**GaSb (zinc blende): finding the share of Sb replaced by P that gives the wanted shear modulus**

At which share of Sb replaced by P does the shear modulus of GaSb (zinc blende) come to 31.0 GPa, within 1.0 GPa? We run PBEsol calculations in VASP to find out. At present the workflow accepts just the settings 0, 25, 50, 75 and 100 %.

The first result is 45.2 GPa, at 75 %. Since the value is too high and one point gives no direction, we make a second run at 100 %. It yields 53.2 GPa. By a linear estimate, the target lies at about 31 %. The run at 25 %, the nearest available setting, gives 34.1 GPa. Still short of the target, we push further to 0 %, which gives 30.5 GPa. This lies within the tolerance, and the search closes after four runs. An interpolation between the runs puts the exact value of 31.0 GPa at about 3.5 %.